**Progress on screening crystals that contain indium by longitudinal speed of sound**

Among 12 crystals that contain indium, we are looking for a longitudinal speed of sound of 3.5 km/s, within 0.1 km/s, calculating one candidate after another with PBEsol in the unnamed plane-wave code.

Earlier calculations already give the volume per atom of each candidate, listed below.

| candidate | volume per atom (Å³) |
|---|---|
| ScInTe2 (R-3m) | 28.998 |
| LiInTe2 (Imma) | 26.181 |
| AlGaInP3 (Cm) | 21.883 |
| ScZn2Al2InO8 (C2/m) | 10.835 |
| GaIn3P4 (Cm) | 23.993 |
| Al2InFe3Co6 (Immm) | 11.679 |
| In5As4P (Imm2) | 27.606 |
| Al2GaIn2B3P8 (Pm) | 17.732 |
| In5AsP4 (I-4) | 25.914 |
| Ga2InN3 (P-3m1) | 10.436 |
| Al3InSb3As (Pm) | 28.776 |
| LuTa2InO8 (P2) | 12.215 |

In earlier results for crystals that contain indium, those with a larger volume per atom have tended to show a lower longitudinal speed of sound, and we use that to choose the next candidate. Starting with In5As4P, we get a longitudinal speed of sound of 4.2 km/s. The result is above the target, so the next pick has a larger volume per atom. That is ScInTe2, with 28.998 Å³, and it gives 3.4 km/s. This crystal meets the target of 3.5 km/s, which completes the search.